Calculations with PBE in the unnamed plane-wave code were used to determine the pressure at which the shortest interatomic distance of ZrO2 (fluorite) reaches 2.177 Å, within 0.004 Å. No settings other than -2, -1, 0, 0.9, 2.1, 4.5, 9, 15, 22.5 and 30 GPa were considered in the calculations.

The first run, at 30 GPa, gives 2.141 Å.

The next run used 9 GPa, which gave 2.189 Å. This setting was chosen on the side indicated by physics, since pressure usually brings the atoms closer together and the preceding value was too low.

A linear estimate through the last two results gives about 14.25 GPa. The closest available setting, 15 GPa, is used next and yields 2.174 Å.

This value lies within the tolerance, so the search was concluded after three runs.

In the table below, the runs described above are given in chronological order.

```
pressure (GPa)  shortest distance (Å)
30                              2.141
9                               2.189
15                              2.174
```